Our aim was to identify, among 15 films with (0001) faces, a crystal with an ionisation energy of 8.83 eV to within 0.10 eV. Each candidate's ionisation energy was calculated in turn with r2SCAN in VASP. The structures used here were relaxed beforehand with PBE.

The table below lists the band gap of the candidates, taken from calculations carried out earlier.

```
candidate         crystal structure                               film  band gap (eV)
Ge15Sb2N18(0001)                  –             8 Å, Sb at the surface           0.88
MgSiO3(0001)                    R-3                              9.2 Å           4.73
Ge3H(0001)                        –   10 Å, H-capped, H at the surface           0.37
SiGe(0001)                     R-3m                   19.4 Å, H-capped           1.03
Sn3N4(0001)                  P6_3/m                              6.9 Å           0.50
Ge(0001)                   P6_3/mmc                   13.3 Å, H-capped           0.41
Ge4H(0001)                        –   13 Å, H-capped, H at the surface           0.25
MgO(0001)                  P6_3/mmc                             10.6 Å           3.93
Ge3N4(0001)                       –              8 Å, N at the surface           1.03
Ge3Br(0001)                       –  10 Å, H-capped, Br at the surface           0.20
Y2O3(0001)                    P-3m1                              5.9 Å           4.49
K3P(0001)                  P6_3/mmc                             20.3 Å           0.52
Al2O3(0001)                    R-3c                              4.4 Å           4.04
SiO2(0001)                   P3_221                             18.4 Å           4.20
Lu2O3(0001)                   P-3m1                             17.3 Å           4.57
```

Within films with (0001) faces, earlier results show the band gap and the ionisation energy rising together for the most part, with a larger band gap mostly meaning a higher ionisation energy, and this informed the order of the search. Our starting point was Sn3N4(0001), for which the calculation gave 6.06 eV. This is too low, so we turned next to a crystal with a larger band gap, namely SiO2(0001), whose band gap is 4.20 eV. It gave 8.76 eV. With this result the sought crystal had been found, and no further candidates were examined.